Using VASP at the HSE06 level, we search for the thickness of a film with (110) faces at which the electron affinity of HgTe (zinc blende) equals 4.026 eV within 0.040 eV. The crystal structures entering these calculations had been optimized with PBEsol. The available runs are restricted to settings of 4.6, 6.9, 9.2 and 11.5 Å.

A first calculation is made at 11.5 Å, giving 4.230 eV.

A result that is too high at the outermost setting leaves only one direction open. The subsequent run therefore used 9.2 Å, for which the value was 4.041 eV. The value thus meets the target of 4.026 eV within the stated tolerance, and the search ends here after two runs.